## Looking for the biaxial strain in the (0001) plane that gives In2O3 (R-3c) the wanted minimum direct gap

Goal for In2O3 (R-3c): find the biaxial strain in the (0001) plane at which its minimum direct gap reaches 1.08 eV, within 0.01 eV. We calculate this with LDA in CP2K. The crystal structures were relaxed beforehand with PBEsol. The available settings are limited to -2, -1, 0, +1 and +2 %, and the answer must be sought among these.

At 0 % the first run comes out at 1.10 eV.

That is too high, and one run doesn't show which way to go, so we tried −2 % next. It gives 1.17 eV.

Drawing a straight line through the last two points puts the target near +0.6 %. So next is +1 %: 1.05 eV.

Between 0 % and +1 %, which sit next to each other among the available settings, the result passes through 1.08 eV, but neither run lands within the tolerance. We keep 0 % as the closest, at 1.10 eV. Drawing a straight line between the two gives about +0.4 % for the target.